At which share of S replaced by Te the density of Cu2SeS (P3m1) reaches 6.20 g/cm³, within 0.04 g/cm³, is determined below by a series of PBEsol calculations in GPAW 26.7.0. The available runs are restricted to the settings 0, 33.3, 66.7 and 100 %.

The first run, at 33.3 %, gives 5.93 g/cm³.
The value is too low, but one run alone does not indicate the direction of change, so a second run follows at 100 %, giving 6.45 g/cm³.
From the last two runs, a linear estimate puts the target at approximately 68 %. The next run is therefore at 66.7 %, the nearest setting available, and gives 6.22 g/cm³.
The result agrees with the target of 6.20 g/cm³ within the tolerance, so no further run is needed.